This part looks for the strain along [110] under uniaxial stress that gives SrSe (rock salt) a minimum direct gap of 2.63 eV, within 0.01 eV. All runs use LDA in SIESTA 5.4.2. The settings we can compute are limited to -2.4, -1.6, -0.8 and 0 %.

We start at −1.6 %, which gives 2.67 eV. Too high so far. Since one run gives no direction, we add a run at −0.8 % and get 2.72 eV.

Drawing a straight line through the last two results puts the target at about −2.24 %. We run at −2.4 %, the closest setting available, and get 2.61 eV. Between −2.4 % and −1.6 % the result crosses the target of 2.63 eV, but there is no setting between them to try, and neither result is within the tolerance. The best we have is −2.4 %, at 2.61 eV. A linear estimate puts the crossing near −2.13 %.